Among 12 crystals of three elements, we look for one whose minimum direct gap equals 4.009 eV within 0.100 eV. SIESTA 5.4.2 calculates the minimum direct gap at the AM05 level for one candidate at a time. The structures are relaxed with HSE06 first and then used as they are.

Below, the table shows the mean atomic mass already available for all candidates.

| candidate | mean atomic mass (u) |
|---|---|
| GaBN2 (P3m1) | 27.1 |
| Ag2MoO4 (spinel) | 53.7 |
| Ca2PN3 (Cmce) | 25.5 |
| Al2TeSe2 (P1) | 67.9 |
| Sr3SiO (Pnma) | 61.4 |
| YVO4 (I4_1/a) | 34.0 |
| Na2CO3 (P6_3/mcm) | 17.7 |
| CaMoO4 (I4_1/a) | 33.3 |
| Mg2PN3 (Cmc2_1) | 20.3 |
| CuScO2 (R-3m) | 35.1 |
| HfTi3O8 (Immm) | 37.5 |
| Li2MoO4 (spinel) | 24.8 |

For crystals of three elements, earlier results link a higher mean atomic mass to a smaller minimum direct gap in most cases, and the search follows this trend.

The search begins with Na2CO3. Its minimum direct gap comes out at 4.727 eV.

Too high. The next choice is Ca2PN3, with a higher mean atomic mass of 25.5 u, and it returns 2.555 eV.

A linear estimate places the target at about 20.3 u in mean atomic mass, so we run Mg2PN3, whose mean atomic mass of 20.3 u is nearest. The result is 4.432 eV.

The straight line through the two latest results hits the target near a mean atomic mass of 21.5 u. Li2MoO4, at 24.8 u, is the nearest remaining choice and returns 4.033 eV.

That result matches the target within the tolerance, and this crystal is the one the search looks for.